## Crystals of three elements: looking for a suitable maximum zone-centre phonon frequency without LO shift

Here is the search for a maximum zone-centre phonon frequency without LO shift of 343.60 cm⁻¹, within 8.00 cm⁻¹, among 15 crystals of three elements. The maximum zone-centre phonon frequency without LO shift was calculated for one candidate at a time, with PET-MAD-S 1.6+D3(BJ) in UPET. Here are the bulk moduli of the candidates, as known from previous calculations:

| candidate | structure | bulk modulus (GPa) |
|---|---|---|
| Al2InSb3 | I-4m2 | 49 |
| GePbC2 | P-4m2 | 131 |
| In4SeS3 | P3m1 | 32 |
| Al3Sb2As | P3m1 | 57 |
| Bi3SbS6 | R3m | 39 |
| BiSbI6 | P312 | 11 |
| Mo5Te2Se8 | Cm | 39 |
| Mg2SeS | P-4m2 | 53 |
| LaTeCl | P6_3mc | 46 |
| Ca2BrCl3 | P3m1 | 18 |
| In4Se3S | Cm | 30 |
| Zn2PBr | P3m1 | 39 |
| Hg2SeS | P-4m2 | 53 |
| In5As3P2 | R3m | 61 |
| NbIrS | Pmn2_1 | 157 |

For crystals of three elements, previous results suggest that where the bulk modulus is higher, the maximum zone-centre phonon frequency without LO shift is mostly higher too. I let that guide the search. I started with BiSbI6, which came out at 154.06 cm⁻¹. Being below the target, this pointed towards a higher bulk modulus, so I took Al3Sb2As next, with a bulk modulus of 57 GPa, and got 361.54 cm⁻¹. Since the result is above the target, I picked Al2InSb3, whose bulk modulus is lower, at 49 GPa. It came out at 327.06 cm⁻¹. The value falls short, which calls for a higher bulk modulus. Mg2SeS, with 53 GPa, gave 336.87 cm⁻¹. This crystal fits the target, so no further candidates needed checking.